**Finding the right biaxial strain in the (001) plane for a target Fermi velocity of AlCoAg (I4mm)**

Using PBE in Elk 10.4.9, we search for the biaxial strain in the (001) plane that gives AlCoAg (I4mm) a Fermi velocity of 4.312 ×10⁵ m/s, within a tolerance of 0.020 ×10⁵ m/s. The structures used here had already been relaxed with PBEsol. Only the settings 0, +1.5, +3 and +4.5 % can actually be computed here.

Starting at +3 %, we obtain 4.031 ×10⁵ m/s. The value is too low, and one run alone does not show the direction, so we add a run at 0 %. Result: 4.314 ×10⁵ m/s. That meets the target, so we stop after two runs. An interpolation between the runs puts the exact 4.312 ×10⁵ m/s at about +0.02 %.